Goal: find, among 9 crystals of three elements, a crystal whose shear modulus is within 3 GPa of 95 GPa. The shear modulus of each candidate is calculated separately with MACE-MPA-0 in MACE 0.3.16. Earlier calculations give the volume per atom of each candidate, listed below.

\begin{tabular}{lrr}
\hline
candidate & structure & volume per atom (Å³) \\
\hline
AlCuRu2 & Pmm2 & 13.57 \\
NiCu2Pt & I4/mmm & 12.73 \\
RbBiSe2 & R-3m & 33.09 \\
TiAl3Co2 & P-3m1 & 13.68 \\
Pd6Si2Ge & P-62m & 14.83 \\
Ba3GeO & Pm-3m & 31.43 \\
CaNdMg4 & F-43m & 27.95 \\
ThAl2Pt & Cmcm & 20.22 \\
NbVN2 & Imm2 & 9.98 \\
\hline
\end{tabular}

Earlier results show a trend for crystals of three elements. Those whose volume per atom is larger mostly have a lower shear modulus, and this guides the selection.

First, CaNdMg4 is calculated. Its shear modulus is 20 GPa.

To bring the value up, NbVN2 is chosen for its smaller volume per atom of 9.98 Å³. It yields 124 GPa.

Linear estimate from the last two results: a volume per atom of about 14.99 Å³. Nearest remaining candidate: Pd6Si2Ge (14.83 Å³). Result: 43 GPa.

A linear estimate from the last two results points to a volume per atom near 11.72 Å³. The closest remaining candidate is NiCu2Pt, at 12.73 Å³, with 59 GPa.

After four runs, the search ends without a match. The results and the guiding rule place the required volume per atom between 9.98 Å³ and 12.73 Å³, but no untried candidate falls in that interval. The nearest value came from NbVN2, with 124 GPa.